Using CP2K with LDA, we search for the pressure at which the volume per atom of MgSnN2 (P3m1) comes to 13.2 Å³ within 0.1 Å³. Runs are only possible at the following settings: 0, 5, 10 and 20 GPa.

The search begins at 0 GPa, with a result of 13.7 Å³. It is well established that pressure lowers the volume per atom. With the current value too high, the sensible next choice is 10 GPa, and it yields 12.8 Å³. From a linear estimate based on the last two runs, the target lies at about 5.6 GPa. Running at 5 GPa, the nearest available setting, yields 13.2 Å³. The result falls within the tolerance, which completes the search in three runs.

For reference, every run described above is collected in the following table, in the order it was carried out.

<table>
<tr><th>pressure (GPa)</th><th>volume per atom (Å³)</th></tr>
<tr><td>0</td><td>13.7</td></tr>
<tr><td>10</td><td>12.8</td></tr>
<tr><td>5</td><td>13.2</td></tr>
</table>